**Finding the biaxial strain in the (010) plane that gives V2SeS (Pmmn) a chosen density**

This section looks for the biaxial strain in the (010) plane that gives V2SeS (Pmmn) a density of 6.215 g/cm³, allowing a tolerance of 0.010 g/cm³. The calculations were carried out with PBEsol in VASP 6.6.1. It should be said that runs could only be carried out at -1.6, -0.8, 0, +0.8 and +1.6 %, and no intermediate settings were considered.

The first run, at 0 %, gives 6.277 g/cm³. It is known that stretching a crystal usually lowers its density. As the result up to this point was too high, this pointed towards +0.8 %, which gave 6.214 g/cm³. This meets the target: at +0.8 % the value is 6.214 g/cm³, after two runs in total.